Among 9 crystals of space group Immm, a crystal with a minimum direct gap of 0.6 eV is sought, within a tolerance of 0.1 eV. Each candidate is calculated in turn, with LDA in CP2K 2026.2. The crystal structures were relaxed beforehand with PBEsol.

The mean atomic mass of each candidate, known beforehand, is given in the table below.

```
candidate  mean atomic mass (u)
Al4InN5                      29
Sc2InN3                      41
Mg2ZnO3                      27
K3Na2Cl5                     34
Sc2GaN3                      34
Sc4InN5                      36
Mg4ZnO5                      24
Sc2AlN3                      26
Ag5Br2Cl3                    81
```

Among crystals of space group Immm, a higher mean atomic mass has in earlier results mostly gone with a smaller minimum direct gap, and the selection is made accordingly. For Mg2ZnO3, the first candidate, the calculation gave 3.4 eV. The value lies above the target. The next calculation was for Ag5Br2Cl3, which has a higher mean atomic mass (81 u), and the result was 0.5 eV. This identifies the crystal in question, and no further candidates were examined.